Finding the pressure at which ScAl2Ga3N6 (P3m1) has a given mean nearest-neighbour distance

Find the pressure for which the mean nearest-neighbour distance of ScAl2Ga3N6 (P3m1) equals 1.943 Å, within 0.001 Å. The calculations use PBE and run in VASP. The allowed settings are 0, 2, 4 and 8 GPa. We cannot run a calculation at any other setting.

The first setting is 0 GPa. The value there is 1.950 Å.

We have a value that is too high. It is known that pressure usually brings the atoms closer together. This points to 4 GPa as the next setting. That run gives 1.936 Å.

By a linear estimate, the target is reached at about 2.0 GPa. We take 2 GPa, the nearest setting. The run gives 1.943 Å.

The run at 2 GPa gives 1.943 Å, within the tolerance. The answer is 2 GPa, found after three runs.